The task is to find, among 14 films that contain antimony, one with a work function of 4.784 eV within 0.040 eV. Each candidate is calculated in turn with PBE in VASP.

Given data: the mean nearest-neighbour distance of every candidate, taken from earlier calculations.

```
candidate            crystal structure                     film  mean nearest-neighbour distance (Å)
TiSb2(101)                      I4/mcm                    6.6 Å                                2.789
PdSbS(001)                       P2_13                    9.4 Å                                2.490
Hf3Sb(0001)                   P6_3/mmc                   10.3 Å                                3.019
AlNi2Sb(110)                      Pmm2                    7.2 Å                                2.447
La2Sb(100)                      I4/mmm                    9.3 Å                                3.268
B2SbAs(11-20)                      R3m                    5.4 Å                                2.103
Ga2SbN(110)                          –    9 Å, N at the surface                                2.215
NiAuSb2(11-20)                   P-3m1                    4.2 Å                                2.543
CaCdSb4(010)                         –   9 Å, Cd at the surface                                2.935
Cu4SbAs(001)                         –  12 Å, As at the surface                                2.562
GaSb(100)                        I-4m2                    8.3 Å                                2.847
Pd2BiSb(11-20)                   P-6m2                    8.4 Å                                2.722
Na4VSbAs4(010)                    I222                   10.5 Å                                2.642
Cu3Au3Pb2Sb4(10-10)                  –  11 Å, Pb at the surface                                2.699
```

Earlier results for films that contain antimony show that those with a larger mean nearest-neighbour distance mostly have a smaller work function. This guides the choice of the next candidate. The first candidate is GaSb(100), with a work function of 4.457 eV. To bring the value up, Na4VSbAs4(010) is taken next, since its mean nearest-neighbour distance is smaller (2.642 Å). The result is 3.716 eV. Contrary to expectation, the value for Na4VSbAs4(010) lies further from the target. Clearly more than mean nearest-neighbour distance matters, so the search goes on. To bring the value up, B2SbAs(11-20) is taken next, since its mean nearest-neighbour distance is smaller (2.103 Å). The result is 5.159 eV. Drawing a straight line through the last two results gives a mean nearest-neighbour distance of about 2.243 Å for the target. Next, then, is Ga2SbN(110) (2.215 Å), with 4.789 eV. That matches the target of 4.784 eV, and the search stops after four runs.